Which thickness of a film with (001) faces gives KNaTe (Pnma) the required electron affinity

We search for the thickness of a film with (001) faces that brings the electron affinity of KNaTe (Pnma) to 1.24 eV within 0.02 eV, using PBEsol in GPAW. We can run calculations only at 4.6, 9.2, 13.9 and 18.5 Å.

We start at 13.9 Å and obtain 1.69 eV.
With the value too high and only one run done, we test 9.2 Å to find the direction. It returns 1.64 eV.
The step helps but does not reach the target. The next run, at 4.6 Å, gives 1.25 eV.
This is close enough to 1.24 eV to meet the tolerance, so no further runs follow.